This search runs through 12 crystals of three elements, one PBE calculation in GPAW 26.7.0 at a time, until a minimum direct gap of 2.892 eV, within 0.200 eV, turns up. Each candidate's formation energy comes from earlier calculations and appears in the table below.

```
candidate,formation energy (eV/atom)
BaCa2F6 (Immm),-3.84
La5YO9 (P3m1),-3.39
ScSbTe3 (Cc),-0.52
Zn2GeO4 (spinel),-1.46
HfGeO4 (Pmmm),-2.42
Li3PS4 (I-42m),-0.94
Si3GeO8 (P-4m2),-2.35
Al5InN6 (P3m1),-1.04
Hf2TiO6 (Immm),-3.14
HgSiO3 (C2/m),-1.50
MgPdO2 (Pmna),-1.46
LaTaO4 (R-3m),-3.02
```

Among crystals of three elements, a higher formation energy mostly goes with a smaller minimum direct gap, according to earlier results. The search uses this to pick its next candidate.

We begin with MgPdO2, which gives 1.177 eV. That is too low, so we pick a crystal with a lower formation energy: HfGeO4, with −2.42 eV/atom. It gives 0.974 eV. Here the rule of thumb fails: HfGeO4 lands further from the target, and the formation energy proves only a rough guide. The search continues. Since the value lies below the target, we choose La5YO9 for its lower formation energy, −3.39 eV/atom. Its result is 3.892 eV. A linear estimate from the last two results points to a formation energy near −3.06 eV/atom. The closest candidate left is LaTaO4, at −3.02 eV/atom, which yields 3.010 eV. The result meets the target of 2.892 eV, so this crystal is the answer.